For LiTi2BiO6 (R3), the biaxial strain in the (0001) plane was sought at which the density equalled 5.56 g/cm³ to within 0.02 g/cm³. The runs used SevenNet-0 in SevenNet. Runs were possible only at the following settings: -2, -1, 0, +1 and +2 %.

The first run, at 0 %, gave 5.74 g/cm³. The current value was too high, and stretching a crystal usually lowers its density. Accordingly, +2 % was chosen as the next setting. Its run gave 5.57 g/cm³. The tolerance was met at this point, and the search ended.